### Finding a crystal with a chosen estimated Vickers hardness among crystals that contain germanium

Which of 13 crystals that contain germanium has an estimated Vickers hardness of 18 GPa, within 1 GPa? To answer this, the estimated Vickers hardness is calculated for one candidate at a time with MACE-MPA-0 in MACE 0.3.16. Values of the bulk modulus for all candidates, obtained in earlier calculations, are collected in the table below.

```
candidate         bulk modulus (GPa)
Si3GeC2 (Imm2)                   154
Si3Ge3Sn2 (Pc)                    64
SiGe8Sn3 (P31m)                   62
Ge3Sn5 (P-43m)                    41
SiGe (P-3m1)                      78
Si14Ge4SnC (P1)                   69
Si3GeSn (R3m)                     73
Si5GeSnC5 (P3m1)                 143
Si8Ge3C5 (I-4m2)                 133
GeSn6C5 (P31m)                   109
Si3Ge5C2 (R3m)                    78
Si3Ge3N8 (R3)                    215
Ge2SnN4 (I-42d)                  164
```

Earlier results for crystals that contain germanium show that those with a higher bulk modulus mostly have a higher estimated Vickers hardness. This trend, which holds for crystals that contain germanium, guides the choice of candidates.

First, Si8Ge3C5 is calculated, giving an estimated Vickers hardness of 8 GPa. Since the result falls short of the target, Si3Ge3N8 is chosen next for its higher bulk modulus of 215 GPa. Its value is 18 GPa. This is the crystal sought, as its value is close enough to 18 GPa.